### Finding a crystal with a set minimum direct gap among crystals of space group P3m1

Which of these 11 crystals of space group P3m1 has a minimum direct gap of 1.350 eV, to within 0.050 eV? We work through them one at a time with revPBE in FLEUR. The crystal structures were relaxed beforehand with PBEsol, not with the method used for these values. For every candidate we already know the mean atomic mass. It is listed below.

```
candidate   mean atomic mass (u)
Ga6AsP5                    54.01
Y3Al2InN6                  43.30
SrGaSnH                    69.27
SrGaSiH                    46.61
BaAlGeH                    59.49
BaGaGeH                    70.17
MgZnO2                     30.42
LiAg2BrCl2                 62.25
ZnCdTe2                   108.25
Mg4TeSe3                   57.72
SrGaGeH                    57.75
```

Earlier results for crystals of space group P3m1 show that those with a higher mean atomic mass mostly have a smaller minimum direct gap. We use this to guide the choice among the candidates.

1. Our first calculation is for SrGaGeH: 0.614 eV.
2. Below target, so we go to MgZnO2, whose mean atomic mass is lower at 30.42 u. Result: 1.900 eV.
3. A linear estimate from the last two results points to a mean atomic mass of about 42.11 u. The closest remaining candidate is Y3Al2InN6, at 43.30 u. It gives 1.327 eV.

That is close enough to 1.350 eV, and this crystal is the one we were after.